The aim was a density of 20.228 g/cm³ for PaIr3 (Cu3Au type), within 0.050 g/cm³, by varying the biaxial strain in the (001) plane. Calculations used r2SCAN+SOC in the unnamed code. Only -2.4, -1.2, 0, +1.2 and +2.4 % are available as settings for the runs.

Starting at -2.4 %, we obtain 20.544 g/cm³.

The current result is too high. Because stretching a crystal usually lowers its density, the search moved to 0 %, which gave 19.984 g/cm³.

A straight line through the last two runs points to about -1.0 %. The run at -1.2 %, the nearest setting, gives 20.261 g/cm³.

The result is close enough to 20.228 g/cm³, so no further runs were needed.